Our target is a mean nearest-neighbour distance of 2.5090 Å, within 0.0030 Å, among 12 crystals of 5 elements. Candidates are calculated one at a time with Stillinger-Weber in LAMMPS.

The mean atomic mass of each candidate is already available, as the following table shows.

```
candidate      structure  mean atomic mass (u)
Zn2Cd2TeSe2S          P2                 84.15
Zn2Cd2TeSe2S        P31m                 84.15
Zn2Hg2TeSe2S        P3m1                106.19
Zn3CdTe2SeS         Pmm2                 84.35
Zn5CdTe2Se3S          Cm                 80.29
Zn2Cd2TeSe2S          P3                 84.15
Zn2CdHg3Se3S3       P31m                 98.17
ZnCd3TeSe2S         Amm2                 90.03
ZnHg3TeSe2S           Pm                123.09
Zn3Hg3TeSe3S2       P31m                102.21
ZnCd2Hg3Te3S3         Cm                114.25
Zn3CdTeSe2S         Cmm2                 78.27
```

We are guided by earlier results for crystals of 5 elements, in which a higher mean atomic mass mostly came with a larger mean nearest-neighbour distance.

For Zn2CdHg3Se3S3, the first candidate, we obtain 2.4576 Å. Being below the target, this calls for a candidate with a higher mean atomic mass. ZnCd2Hg3Te3S3, at 114.25 u, gives 2.5364 Å. Drawing a straight line through the last two points, we expect the target at a mean atomic mass of roughly 108.66 u. Zn2Hg2TeSe2S, at 106.19 u, is the nearest of those remaining and gives 2.5098 Å. This is close enough to 2.5090 Å to satisfy the tolerance, and we take this crystal as the result.